## Finding the share of Si replaced by Ge that gives PtSi (Pnma) a chosen lattice parameter a

We look for the share of Si replaced by Ge at which PtSi (Pnma) has a lattice parameter a of 5.72 Å. A result within 0.01 Å of this counts as a match. All runs use PET-OMat-S in UPET. Before we look for an answer, keep in mind that calculations can only be run at a fixed set of settings, namely 0, 6.25, 12.5 and 25 %.

We begin at 6.25 %. This first run gives 5.67 Å. So far the value is too low. To learn which way to move, we need a second point, and we take it at 0 %. The result is 5.65 Å. A straight line through the last two runs reaches the target at about 21.9 %. The nearest setting available is 25 %, and it gives 5.72 Å. This is within the tolerance, so we stop. In total the search needed three runs.